### Finding the pressure for a target band gap in ZnCdSeS (P3m1)

At which pressure does the band gap of ZnCdSeS (P3m1) come to 0.705 eV? The answer is found by calculations with PBE+D3(BJ) in GPAW. A deviation of up to 0.004 eV is accepted. The calculations start from structures that had already been relaxed with PBE. Only the settings 0, 1, 2 and 4 GPa are available for runs.

At 4 GPa, the first run gives 0.766 eV. With 2 GPa, the second run gives 0.727 eV. It is chosen because the first run, made at the end of the range, gave a value that is too high. Only one side of the range was left to search. Fitting a straight line to the last two runs gives an estimate of 0.9 GPa. The run is made at 1 GPa, the nearest available setting. The result is 0.706 eV. The result matches the target of 0.705 eV within the tolerance. No further runs are needed.

All runs from this workflow are collected in the following table. They appear in the order of execution.

| pressure (GPa) | band gap (eV) |
|---|---|
| 4 | 0.766 |
| 2 | 0.727 |
| 1 | 0.706 |